# The change in volume per atom of point defects in crystals that contain sulfur: a search for a set value

We search among 10 point defects in crystals that contain sulfur for one with a change in volume per atom of 2.001 %. A difference of 0.100 % is allowed. Each candidate is calculated in turn with rev-vdW-DF2 in VASP. The table shows the distance to the site's neighbours for each candidate. These values come from earlier calculations.

```
candidate,crystal structure,defect,mean distance to neighbours (Å)
WS2,P6_3/mmc,"Sb-doped, cell of 24 atoms",2.7877
WMoSe2S2,P-6m2,"Sb-doped, cell of 24 atoms",2.7862
GeS,Pnma,"6.25% Br, +1.2% biaxial strain in the (100) plane",2.8602
NbInTl4S6,Cm,8.33% P,2.3526
Nb2WMoS8,Pmm2,12.5% Bi,2.7014
ZrHfS4,C2/m,16.7% Bi,2.7628
W4Te3Se2S3,Pm,12.5% Sb,2.8744
SbSI,Pnma,"Mg-doped, cell of 24 atoms",2.5452
PtS2,CdI2 type,"I-doped, cell of 27 atoms",2.7303
NbW3SeS7,P3m1,"Br-doped, cell of 36 atoms",2.6424
```

The distance to the site's neighbours helps us here. In earlier results for point defects in crystals that contain sulfur, crystals with a larger distance to the site's neighbours mostly also had a larger change in volume per atom.

We begin with Br-doped NbW3SeS7 and obtain −0.136 %. The value is below the target. Next comes Sb-doped WS2, whose distance to the site's neighbours is larger at 2.7877 Å. The result is 2.945 %. Linear estimate puts the distance to the site's neighbours at about 2.7432 Å, so I-doped PtS2 (2.7303 Å) is next. It gives 5.503 %. The result for I-doped PtS2 moved away from the target, against the rule of thumb. So the distance to the site's neighbours is not all that counts. We continue the search. Since the value exceeds the target, we move to a smaller distance to the site's neighbours and take Nb2WMoS8 with 12.5% Bi, whose distance to the site's neighbours is 2.7014 Å. The result is 1.931 %. This is the crystal we want. It took four runs to find it.